**Finding the biaxial strain in the (100) plane that gives AgCNO (Cmcm) a chosen in-plane stress**

At which biaxial strain in the (100) plane does the in-plane stress of AgCNO (Cmcm) reach -0.17 GPa, within 0.04 GPa? Calculations with rVV10 in the unnamed plane-wave code answer this. Calculations are available only at the following settings: -2, -1, +1 and +2 %.

We start at -2 % and obtain -0.36 GPa. The value so far is too low. Since more stretching needs more tensile stress, the next setting should lie on the side this indicates, so we try -1 %. It gives -0.18 GPa. This lies close enough to the target, and we stop here.